**Choosing the biaxial strain in the (001) plane for a set volume per atom in MnCoNiPt (Pmmm)**

Wanted is the biaxial strain in the (001) plane at which the volume per atom of MnCoNiPt (Pmmm) comes to 12.29 Å³, give or take 0.03 Å³. The answer comes from calculations with SevenNet-0 in SevenNet 0.13.0. The available settings are limited to -1.5, 0, +1.5 and +3 %.

A first calculation at 0 % yields 12.49 Å³. So far the value is too high. It is known that stretching a crystal usually gives it more volume. This points to -1.5 % as the next setting. The result is 12.30 Å³. This is within the tolerance of the target. The search ends with two runs in total.